# Search over biaxial strain in its plane for a specified ionisation energy of Sb2Te3 (single layer)

This entry records a search for the biaxial strain in its plane at which Sb2Te3 (single layer) has an ionisation energy of 4.7 eV, to within 0.1 eV. All runs use PBE+D3(BJ) in Quantum ESPRESSO 7.5. No settings other than -3, -1.5, 0, +1.5 and +3 % could be computed in this series.

Starting at 0 %, the calculation yielded 4.9 eV. As the value is too high and the direction is not yet known, a second point was calculated at +1.5 %. The result was 5.0 eV.

The last two results, joined by a straight line, indicate roughly -3.0 %. At -3 %, the closest setting, the result was 4.5 eV. According to a linear estimate based on the last two runs, the target lies at about -1.2 %. The nearest possible setting is -1.5 %, and it gave 4.7 eV. The result agrees with the target of 4.7 eV within the tolerance, so no further runs are needed. The search took four runs.